Target: a strain normal to the plane of 1.446 % for In4As3P (Pmm2), within 0.300 %. To get there, the biaxial strain in the (001) plane is changed and each run is calculated in tblite with GFN1-xTB. The available settings are -2.4, -1.2, +1.2 and +2.4 %, and no others can be run.

Starting at +1.2 %, the calculation gives -1.739 %.
A crystal that is stretched in a plane usually gets thinner across it. With the value too low, that points to -2.4 % as the next setting. Result: 3.218 %.
Straight-line estimate: -1.1 %. The run at -1.2 %, nearest to it, yields 1.639 %.
This meets the target of 1.446 %. Search ends.